# Biaxial strain in the (0001) plane as a control parameter for the volume per atom of InSe (P-6m2)

Calculations with CHGNet 0.3.0+D3(BJ) in the chgnet package are used to locate the biaxial strain in the (0001) plane at which InSe (P-6m2) has a volume per atom of 29.580 Å³, within 0.050 Å³. Calculations are available only at -2, -1, 0, +1 and +2 %.

At -1 %, the starting point, the value is 28.836 Å³. It is known that stretching a crystal usually gives it more volume. Given a result that is too low, the search continued with 0 %, which gave 29.104 Å³.

A linear estimate from the last two runs places the target near +1.8 %. The closest setting that can be used is +2 %, and it yields 29.567 Å³. The value falls within the tolerance, which ends the search after three runs.